Finding the shear strain between [001] and [110] at which MgTe (zinc blende) reaches a given band gap

The target is a band gap of 1.838 eV for MgTe (zinc blende), within 0.009 eV, and the setting to find is the shear strain between [001] and [110]. The runs used PBEsol+SOC in FLEUR. The geometries come from a prior relaxation with r2SCAN. Settings other than 0, +2.25, +4.5 and +6.75 % cannot be run.

I started at +4.5 %, which gives 1.915 eV.

Too high. One point does not tell which way to move, so the next run is at +2.25 % and gives 1.977 eV.

A straight line through the last two runs reaches the target at about +7.3 %. The nearest available setting is +6.75 %, which gives 1.840 eV.

The target is met at +6.75 %, with 1.840 eV, after three runs in total.